Candidates among crystals that contain tungsten with a prescribed formation energy

Sought: a crystal among 12 crystals that contain tungsten whose formation energy is -0.67 eV/atom, within 0.02 eV/atom. The formation energy is obtained with PET-OMat-S+D3(BJ) in UPET 0.3.1, for one candidate at a time.

The mean atomic mass of each candidate is already known and is listed below.

| candidate | structure | mean atomic mass (u) |
|---|---|---|
| W2TeSe3 | P-3m1 | 122 |
| WMo3Se2S6 | Cm | 68 |
| WSe2 | R3m | 114 |
| WSe2 | P6_3mc | 114 |
| W2SeS3 | P2_1/m | 90 |
| WMoSe3S | Cm | 91 |
| W2SeS3 | P2/m | 90 |
| W3MoTeSe4S3 | Pm | 99 |
| WMoTe2Se2 | Pmn2_1 | 115 |
| WTeSe | R3m | 130 |
| W2Se3S | P-6m2 | 106 |
| W2MoSe2S4 | Cm | 83 |

Earlier results for crystals that contain tungsten show that those with a higher mean atomic mass mostly have a higher formation energy. This was used to guide the choice of candidates. For the first candidate, WSe2 (R3m), a value of -0.55 eV/atom is found. Since the value is too high, a candidate with a lower mean atomic mass is chosen. W2Se3S (106 u) gives -0.65 eV/atom. The target of -0.67 eV/atom is matched within the tolerance by this crystal, and the search was closed after two runs.